**The biaxial strain in its plane required for a set work function in TaMoO4 (single layer)**

For TaMoO4 (single layer), the work function depends on the biaxial strain in its plane. Using r2SCAN in VASP, we search for the biaxial strain in its plane that gives 7.58 eV, within 0.01 eV. Before the calculations, each structure was relaxed using PBEsol. Consider only -1.5, -0.75, 0, +0.75 and +1.5 %, since runs at any other setting are not possible here.

Start with 0 %. The result is 7.50 eV.
The value is below the target, and a single point gives no direction. We therefore try +0.75 %, which gives 7.47 eV.
From the last two runs, a linear estimate gives -2.00 %. The run at the nearest setting, -1.5 %, yields 7.58 eV.
This lies within the tolerance, and the search ends.